Goal: a lattice parameter a of 14.121 Å for Si2Ge (Cm), within 0.010 Å, by choice of pressure. The runs are done with Tersoff in LAMMPS 22 Jul 2025. The calculations can be set up for the following settings and no others: 0, 2, 4 and 6 GPa.

We start at 2 GPa and obtain 14.291 Å. The value so far is too high. Since pressure usually shortens the lattice parameters, the next run uses 6 GPa. It gives 14.114 Å. This meets the target of 14.121 Å within the tolerance, and the search stops.